My aim was to find a crystal among 13 crystals of space group C2/m that contain iridium with a mean nearest-neighbour distance of 2.4826 Å, allowing a deviation of 0.0100 Å. Each candidate was calculated separately with PET-OMat-S in UPET.

For every candidate the mean atomic mass was known beforehand, as shown in the table.

```
candidate     mean atomic mass (u)
Cu3Ir                         95.7
Co2PtIr                      126.3
IrTe2                        149.1
Hf4CoIr7                     176.5
Co2IrRu                      102.8
LaFe2Ir2As12                  90.2
CoIr2Ru3                     124.4
Ti4CoIr7                     133.0
NiIrSi4                       60.5
Co4Ir                         85.6
TaIr5                        190.3
Li2IrO3                       42.3
Cu5Ir                         85.0
```

Since earlier results for crystals of space group C2/m that contain iridium show that a higher mean atomic mass mostly means a larger mean nearest-neighbour distance, I used the mean atomic mass to decide where to look next. The search started with Li2IrO3, whose mean nearest-neighbour distance turned out to be 1.8832 Å. To bring the result up, I went to IrTe2, which has a higher mean atomic mass (149.1 u). Its result was 2.6579 Å. A linear estimate from the last two results pointed to a mean atomic mass of about 124.9 u. I picked CoIr2Ru3, with 124.4 u, as the closest remaining crystal and obtained 2.6295 Å. The value was too high. I therefore picked Cu3Ir, with a lower mean atomic mass of 95.7 u, and got 2.5898 Å. Since the result was above the target, I moved to a lower mean atomic mass and tried Co4Ir (85.6 u), which gave 2.4800 Å. I took this crystal as the answer, having made five runs.